The task: find, among 9 crystals of the Cu3Au type, a crystal whose transverse speed of sound is 2.209 km/s within 0.050 km/s. We run PBEsol in VASP, one candidate at a time.

Here is the volume per atom of each candidate, as found in earlier calculations.

| candidate | volume per atom (Å³) |
|---|---|
| Ni3Ru | 11.143 |
| LiCu3 | 11.446 |
| Pd3Ru | 14.202 |
| TaRh3 | 14.225 |
| NaTl3 | 27.049 |
| Pt3Ru | 14.579 |
| Mg3Cd | 21.342 |
| Ni3Ag | 11.921 |
| Co3Ir | 11.166 |

Among crystals of the Cu3Au type, a larger volume per atom has mostly gone with a lower transverse speed of sound in earlier results. That guides which candidate we try. For NaTl3, the first candidate, the transverse speed of sound is 0.955 km/s. The result falls short, so we pick Pt3Ru, whose volume per atom is smaller at 14.579 Å³. We get 2.494 km/s. That is too high, so the next pick has a larger volume per atom: Mg3Cd, at 21.342 Å³. It gives 2.175 km/s. That matches the target 2.209 km/s within the tolerance, so this is the crystal we wanted.